Question for this entry: at which pressure does the volume per atom of TaCo3 (Cu3Au type) come to 11.629 Å³ (within 0.009 Å³)? I answer it with r2SCAN runs in GPAW. Runs are possible at 0, 1.5, 3 and 4.5 GPa and at no other setting.

First setting tried: 1.5 GPa. Result: 11.686 Å³. So far the result is too high. I know that pressure lowers the volume per atom, so the next setting to try was 3 GPa. It gave 11.624 Å³. This is within tolerance, so the search ends after two runs. I estimate by interpolation that exactly 11.629 Å³ lies at about 2.88 GPa.